For SrZrAl6O12 (C2), the volume per atom is to be brought to 12.37 Å³ within 0.03 Å³ by choosing the biaxial strain in the (100) plane. Runs use PBE in GPAW. The choice is restricted to -3, -2, -1 and 0 %.

The first run, at 0 %, gives 12.55 Å³. The value so far is too high. Since stretching a crystal usually gives it more volume, the next setting is -1 %, on the side this points to. It gives 12.36 Å³. That is within the tolerance, so the search ends here.